The aim here is to find, among 11 crystals of 5 elements, one with a mean nearest-neighbour distance of 2.5689 Å to within 0.0300 Å. Each candidate is calculated in turn using PBE in the unnamed code.

For guidance, the table below gives the known mean atomic mass of every candidate.

| candidate | structure | mean atomic mass (u) |
|---|---|---|
| Mg2Zn3CdSe3S3 | P31m | 58 |
| Y2Sc2AlIn3N8 | P2 | 47 |
| AlGa2InPN3 | Pm | 44 |
| Sc8Al2GaInN12 | P-1 | 32 |
| BaLiLuTeO6 | F-43m | 54 |
| NbVZnCdO7 | P1 | 39 |
| Ba2ZnCdSe2O2 | Pm | 80 |
| Hf2Sn2TeSe2S5 | P1 | 87 |
| AlGaIn3P3N2 | Cm | 56 |
| Mn4FeCo4Ni4Cu3 | I4mm | 59 |
| TaNbAl2N4O2 | P1 | 42 |

Earlier work on crystals of 5 elements suggests a helpful rule for them: where the mean atomic mass is higher, the mean nearest-neighbour distance is mostly larger as well. This guides the choice. Our first calculation, for NbVZnCdO7, yields 1.8308 Å. That is too low, so we turn to a crystal with a higher mean atomic mass: Hf2Sn2TeSe2S5, whose mean atomic mass is 87 u. It gives 2.5821 Å. This crystal fits the target of 2.5689 Å, which ends the search.